**Matching a target maximum zone-centre phonon frequency without LO shift within crystals of four elements**

The study searches 12 crystals of four elements for one with a maximum zone-centre phonon frequency without LO shift of 231.39 cm⁻¹, within 30.00 cm⁻¹. We compute the maximum zone-centre phonon frequency without LO shift for one candidate after another, using PBE in VASP 6.6.1. From earlier calculations, the bulk modulus of each candidate is known:

\begin{tabular}{lr}
\hline
candidate & bulk modulus (GPa) \\
\hline
InBSbP (R3m) & 69.04 \\
K2Mg2BiSb (P4mm) & 21.11 \\
Na2TaNbO6 (P4/m) & 135.78 \\
SrZnAlSi2 (P3m1) & 54.85 \\
V2SiS2N2 (P-6m2) & 184.29 \\
ZrPtRuSi2 (I-4m2) & 193.11 \\
Mg2CdHgTe4 (Cm) & 34.35 \\
InBSbP (P3m1) & 69.57 \\
BaNbAsO6 (P312) & 93.25 \\
HfSi2SnO8 (Pmmm) & 213.86 \\
SrLi3InTe4 (P-43m) & 26.77 \\
Zn5TeSe3S (Imm2) & 55.74 \\
\hline
\end{tabular}

Earlier results for crystals of four elements show that those with a higher bulk modulus mostly have a higher maximum zone-centre phonon frequency without LO shift. This guides the choice of candidates.

The search starts with SrLi3InTe4 and yields 333.12 cm⁻¹.

Too high. The next candidate, K2Mg2BiSb, has a lower bulk modulus (21.11 GPa) and yields 250.35 cm⁻¹.

The search therefore ends with this crystal after two runs.